## Picking a crystal by minimum optical phonon frequency among crystals that contain nitrogen

Using tblite with GFN1-xTB, candidates from 12 crystals that contain nitrogen are calculated one by one until the minimum optical phonon frequency matches 366.5 cm⁻¹ within 4.0 cm⁻¹.

Before starting, look at the bulk modulus of the candidates, which earlier calculations provide:

```json
[
  {"candidate": "HfTi5C2N2", "structure": "C2", "bulk modulus (GPa)": 193},
  {"candidate": "Ti3V2CN4", "structure": "R-3m", "bulk modulus (GPa)": 232},
  {"candidate": "Si2CN4", "structure": "P2_1/m", "bulk modulus (GPa)": 249},
  {"candidate": "Ti5C2N3", "structure": "R-3m", "bulk modulus (GPa)": 247},
  {"candidate": "InB5As3N3", "structure": "Cm", "bulk modulus (GPa)": 126},
  {"candidate": "Si5SnN8", "structure": "I-4", "bulk modulus (GPa)": 182},
  {"candidate": "ZrTi6N7", "structure": "C2/m", "bulk modulus (GPa)": 230},
  {"candidate": "ScIn6BN8", "structure": "P-42m", "bulk modulus (GPa)": 98},
  {"candidate": "ScGa5N6", "structure": "R3", "bulk modulus (GPa)": 102},
  {"candidate": "Si5PbN8", "structure": "Pm", "bulk modulus (GPa)": 145},
  {"candidate": "ScGa3In4N8", "structure": "Pm", "bulk modulus (GPa)": 87},
  {"candidate": "B4AsN3", "structure": "P-43m", "bulk modulus (GPa)": 280}
]
```

Among crystals that contain nitrogen, earlier results show that a higher bulk modulus mostly goes with a higher minimum optical phonon frequency. We use this to choose the next candidate.

The first candidate is Si2CN4, with a minimum optical phonon frequency of 170.1 cm⁻¹. Too low. A higher bulk modulus is needed, so B4AsN3 (280 GPa) is next, giving 366.3 cm⁻¹. Since the result lies within the tolerance, the search is over and this crystal is the one sought.